## Screening crystals of four elements by Young's modulus

Problem: which of 12 crystals of four elements has a Young's modulus of 292 GPa, within 7 GPa? The Young's modulus is calculated with SevenNet-l3i5 in SevenNet, one candidate at a time.

Earlier calculations give the volume per atom for each candidate, as listed below.

| candidate | structure | volume per atom (Å³) |
|---|---|---|
| YCd4PO4 | P4/mmm | 16.94 |
| Ni3PdSi3Ge | Pm | 13.24 |
| Zn2SiGeAs4 | Ama2 | 23.08 |
| KNaNb2O6 | R3 | 13.36 |
| Hf2SiGeO8 | Cmm2 | 10.72 |
| ScTaPb2S6 | C2/m | 23.19 |
| TiVMnFe | P4mm | 12.54 |
| LuRe2SiC | Cmcm | 15.44 |
| MgZnGa4O8 | F-43m | 10.80 |
| BaCaSn2O6 | P4/mmm | 14.06 |
| Si3GeSn2C4 | R3m | 14.65 |
| Y2ScInN4 | R3m | 13.57 |

In earlier results for crystals of four elements, the volume per atom and the Young's modulus mostly move in opposite directions: a larger volume per atom, a lower Young's modulus. This trend guides the search among the candidates.

The first candidate is TiVMnFe. Its Young's modulus comes out at 105 GPa. Since the value is below the target, we move to a smaller volume per atom and take Hf2SiGeO8, whose volume per atom is 10.72 Å³. The result is 295 GPa. The result is within the tolerance, so this is the crystal that was looked for.